The task is to find the strain along [0001] under uniaxial stress at which CdS (wurtzite) has a volume per atom of 24.265 Å³, within 0.020 Å³. Calculations with LDA in CP2K provide the answer. For this task, you pick your runs from -2, -1, 0, +1 and +2 % and from nothing else.

The search begins at 0 %, which gives 24.430 Å³. The current value is too high. From physics we know that stretching a crystal usually gives it more volume, so -1 % is the sensible next choice. It yields 24.346 Å³. A straight line through the two latest points meets the target at roughly -2.0 %. At -2 %, the nearest setting, the result is 24.263 Å³. This lies within the tolerance, so the search stops.